**Matching a required mean nearest-neighbour distance of WGe2 (I4/mmm) through the thickness of a film with (100) faces**

This search looked for the thickness of a film with (100) faces that gave WGe2 (I4/mmm) a mean nearest-neighbour distance of 2.55 Å, within 0.01 Å. The mean nearest-neighbour distance was calculated with PBEsol, using the unnamed plane-wave code. For this question, the available settings were 5, 8.3, 11.6 and 14.9 Å, and each run used one of these values.

The search began at 14.9 Å, with a result of 2.65 Å.

Since the first run had been at the end of the available settings and its value was too high, the remaining candidates all lay on one side. Running 8.3 Å next gave 2.63 Å.

The last step had not gone far enough, although the direction was correct. The next run, at 5 Å, gave 2.55 Å.

This met the target of 2.55 Å within the tolerance, so the search was complete.

The runs were recorded in the table below in the same order as they were made.

| thickness (Å) | mean nearest-neighbour distance (Å) |
|---|---|
| 14.9 | 2.65 |
| 8.3 | 2.63 |
| 5 | 2.55 |